The question is which of 10 crystals of two elements reaches a minimum direct gap of 5.07 eV, to within 0.20 eV. Each candidate is calculated in turn using PBE0 in VASP. The calculations used crystal structures that had been relaxed beforehand with r2SCAN. The candidates and their known mean atomic masses are listed in the table.

```
candidate     structure  mean atomic mass (u)
RbCl          rock salt                  60.5
ZrO2             P2_1/c                  41.1
Sc2Se3             Pnma                  65.4
ZrC         zinc blende                  51.6
Ga2S3              Imm2                  47.1
BP          zinc blende                  20.9
Ta2S5              C2/c                  74.6
GaAs               Pa-3                  72.3
Mg2Sn      antifluorite                  55.8
Ga2O3              Pbcn                  37.5
```

The next candidate was chosen using a trend from earlier results for crystals of two elements: a higher mean atomic mass mostly goes with a smaller minimum direct gap.

Starting with ZrC, the calculated minimum direct gap is 1.62 eV. Too low, so a crystal with a lower mean atomic mass is tried: BP, at 20.9 u, which gives 5.05 eV. The result matches the target of 5.07 eV within the tolerance, so this crystal is the one sought.